Among 12 crystals that contain arsenic, the search is for a crystal with an effective electron mass of 0.421 mₑ, within 0.030 mₑ, and the candidates are taken one by one and calculated with r2SCAN using VASP 6.6.1.

For each of the candidates, the band gap is known from previous calculations, as summarised in the table that follows.

```
candidate	band gap (eV)
AlGaIn8As10 (Cm)	0.3
Ga4As3P (P-43m)	1.2
MgSnAsP (I2_12_12_1)	1.4
Sr3AsBr3 (Pm-3m)	1.9
Ga6SbAsP4 (C222)	1.1
Rb2Al2As2O7 (Imm2)	4.0
Sr6Li2SbAsO12 (R-3)	3.8
Al5Ga3Sb3As5 (Cm)	0.7
Ga4In4AsP7 (Pm)	1.3
SrCa3Zn2As4 (Amm2)	0.6
SrCd2AsP (P4mm)	1.1
AlGa3Sb2As2 (Pmm2)	0.6
```

Previous results for crystals that contain arsenic suggest a common trend: where the band gap is larger, the effective electron mass is mostly larger as well, and the search draws on this. The first crystal calculated is MgSnAsP, which gives 0.126 mₑ. The result is too low, so a candidate with a larger band gap is needed, and Sr3AsBr3, at 1.9 eV, gives 0.407 mₑ. The search therefore ends with this crystal, which matches the target of 0.421 mₑ after two runs.